To find at which biaxial strain in the (100) plane the strain normal to the plane of BaSi6N8 (Imm2) comes to −0.42 %, within 0.06 %, we ran calculations with MACE-MPA-0 in MACE. Only the settings -1, -0.5, +0.5 and +1 % can be used for the calculations.

We start at −0.5 %, which gives 0.32 %.
The value so far is too high. Since a crystal that is stretched in a plane usually gets thinner across it, the next run moves to +0.5 %, which gives −0.31 %.
The last step went the right way but not far enough, so the next run is at +1 %, further on. It gives −0.61 %.
Since +0.5 % and +1 % are adjacent settings and their results enclose −0.42 % without meeting the tolerance, no setting satisfies the search. The nearest result, −0.31 %, belongs to +0.5 %. Linear interpolation between the two results suggests about +0.68 % for −0.42 %.